Search for a wanted elastic constant C11 among crystals that contain sulfur

The goal is an elastic constant C11 of 49.38 GPa, within 6.00 GPa, and the candidates are 13 crystals that contain sulfur. Calculations with WC in SIESTA are done for one candidate at a time.

The table below lists the volume per atom of every candidate, taken from earlier calculations.

| candidate | structure | volume per atom (Å³) |
|---|---|---|
| KTiS2 | P-3m1 | 20.02 |
| NaYS2 | R-3m | 22.29 |
| ZnCd3S4 | P-43m | 23.50 |
| Hg3TeS2 | I-4m2 | 28.58 |
| Zn3Cd2Se2S3 | R3m | 23.11 |
| ZnCu2SiS4 | I-4 | 17.70 |
| In2S3 | R-3c | 22.42 |
| CuAsS2 | P3m1 | 18.11 |
| LaS | rock salt | 24.83 |
| ZnHgS2 | P6_3mc | 22.53 |
| Mg3SO2 | P-3m1 | 12.12 |
| Na3SI | Pm-3m | 29.50 |
| CdS | rock salt | 19.64 |

Among crystals that contain sulfur, a larger volume per atom has mostly gone together with a lower elastic constant C11 in earlier results, and the search uses this to choose the next candidate.

Starting with In2S3, the calculated elastic constant C11 is 124.69 GPa. Since the value is too high, the next choice is Na3SI, with a larger volume per atom of 29.50 Å³. The result is 47.94 GPa. The result lies within the tolerance, which makes this the crystal the search set out to find.